Search over biaxial strain in the (010) plane for a set band gap in Zn6Cd2SeS7 (Cm)

The target is a band gap of 1.23 eV for Zn6Cd2SeS7 (Cm), with a tolerance of 0.01 eV. The setting varied is biaxial strain in the (010) plane. Each run is a PBEsol calculation in VASP. Calculations can be run at -0.75, 0, +0.75 and +1.5 % and at no other settings.

At 0 %, the first result is 1.41 eV.

The value is above the target. A second run at +0.75 % is needed to find the direction. It gives 1.32 eV.

The next setting comes from a straight line through the last two runs, which gives about +1.50 %. The nearest available choice is +1.5 %. The run there gives 1.23 eV.

The search ends here, after three runs. The result is within the tolerance.